## Finding a crystal with the right minimum direct gap among crystals of space group R-3

The task is to pick, from 15 crystals of space group R-3, the one whose minimum direct gap is 4.57 eV within 0.20 eV. We work through the candidates one by one, using rev-vdW-DF2 in VASP. Here is the mean atomic mass of each candidate, known before the search begins.

```
candidate  mean atomic mass (u)
MnPSe3                       65
MgGeO3                       29
AgBiP2Se6                    85
CdSnO3                       56
AsI3                        114
MgSnO3                       38
Si2H2O3                      15
PbPTe3                      124
GeSiO3                       30
NiPSe3                       65
HfSnO3                       69
Sn2S3O12                     31
Ge2H2O3                      28
InBr3                        89
AlBr3                        67
```

Earlier results for crystals of space group R-3 show that those with a higher mean atomic mass mostly have a smaller minimum direct gap. We can use this to guide our choice.

Starting with Sn2S3O12, we get a minimum direct gap of 2.80 eV.

To bring the value up toward the target, we try Si2H2O3, with a lower mean atomic mass of 15 u. The result is 6.23 eV.

A linear estimate from the last two results suggests a mean atomic mass of about 23 u. Among the crystals still left, Ge2H2O3 is nearest, at 28 u. Its result is 4.51 eV.

This lies within the tolerance, so the search ends with this crystal.